Selecting a crystal by elastic constant C11 from among crystals of space group P-3m1

Which of the 10 crystals of space group P-3m1 has an elastic constant C11 of 330 GPa, to within 10 GPa? The elastic constant C11 is calculated for one candidate at a time with PET-OMat-S in UPET. Values of mean nearest-neighbour distance from earlier calculations are available for all candidates:

```
candidate	mean nearest-neighbour distance (Å)
Ni6Cu2PdSn3	2.550
Cs3As2I9	3.123
MnCo2RuPb2	2.670
YSc2N3	2.311
CaGa2H2	1.871
MnFe2Ni9	2.492
Hf3Ti3Al2C4	2.306
FeAuTe2	2.691
CrAuTe2	2.844
LuSc2N3	2.291
```

In earlier results for crystals of space group P-3m1, crystals whose mean nearest-neighbour distance is larger mostly have an elastic constant C11 that is lower. This trend steers the search. The search starts with MnCo2RuPb2. Its elastic constant C11 comes out at 207 GPa. The result lies below the target. We therefore move to a smaller mean nearest-neighbour distance and try YSc2N3 (2.311 Å), which gives 356 GPa. Too high. The next choice is MnFe2Ni9, whose mean nearest-neighbour distance of 2.492 Å is larger, and it yields 332 GPa. This is the crystal the search was looking for, so it ends here.